Search over biaxial strain in the (001) plane for a target static permittivity in TaAlO4 (I-4m2)

This section determines the biaxial strain in the (001) plane at which TaAlO4 (I-4m2) has a static permittivity of 14.0, within 0.1, using PBE in VASP. For this search, the permitted settings are -3, -2, -1 and 0 % and no others.

The first run, at 0 %, gives 16.9. A value that is too high, from a first run at an extreme setting, leaves settings on one side only. Next in line was -2 %, which gave 14.6. Right direction, not far enough. Going further, to -3 %, gives 14.0. Since the result falls within the tolerance of the target, the search ends.